At which biaxial strain in its plane does the effective electron mass of WSeS (single layer) reach 0.303 mₑ, within 0.004 mₑ? r2SCAN calculations in VASP 6.6.1 answer this. Runs are possible at -2, 0, +1 and +2 %, and at no other setting.

The first run, at 0 %, gives 0.320 mₑ. The value is too high. A single run cannot show the direction, so a second run at +2 % follows and gives 0.295 mₑ.

The last two runs, joined by a straight line, reach the target near +1.4 %. The run at +1 %, the nearest setting, returns 0.305 mₑ. With this run the target 0.303 mₑ is met within the tolerance. The search is complete after three runs.

The following table collects the runs in the sequence in which they are carried out.

```
strain (%)  electron mass (mₑ)
0                        0.320
2                        0.295
1                        0.305
```